Using SIESTA 5.4.2 with LDA, we calculate the effective hole mass of one candidate at a time until one of the 15 crystals that contain selenium comes within 0.03 mₑ of 0.28 mₑ.

From earlier calculations we already know the minimum direct gap of every candidate. These values are collected in the following table.

| candidate | structure | minimum direct gap (eV) |
|---|---|---|
| Pb6TeSe5 | P-6m2 | 0.790 |
| BeCd2HgSe4 | Pmm2 | 0.461 |
| Mg5SeS4 | R3m | 2.676 |
| Zn6Te5Se | P31m | 1.165 |
| Mg5Se4S | Immm | 1.791 |
| Mo2SeS3 | P-3m1 | 1.638 |
| Zn2Cd2TeSeS2 | Amm2 | 0.684 |
| Cd6SeS5 | P3m1 | 0.790 |
| HfSeS | P3m1 | 1.405 |
| SiSeS | P3m1 | 1.434 |
| Sr3SeS2 | P-3m1 | 2.646 |
| Ba3SeS2 | P-3m1 | 2.151 |
| MgHgTeSe | R3m | 0.338 |
| CsLiSe | P4/nmm | 2.431 |
| Al2CuAsSe2 | I-4m2 | 0.805 |

Earlier results for crystals that contain selenium show that those with a larger minimum direct gap mostly have a larger effective hole mass. We use this to guide the choice.

For SiSeS, our first candidate, the calculation gives 0.53 mₑ.

Too high. We therefore choose Zn2Cd2TeSeS2, with a smaller minimum direct gap of 0.684 eV, and obtain 0.22 mₑ.

The linear estimate gives a minimum direct gap of about 0.829 eV. The nearest candidate left is Al2CuAsSe2, whose minimum direct gap is 0.805 eV, and its result is 0.34 mₑ.

Since we are above the target, we move to a smaller minimum direct gap. The candidate is Pb6TeSe5 (0.790 eV), and it gives 0.27 mₑ.

This crystal is the one we were looking for, since its result lies within the tolerance of the target.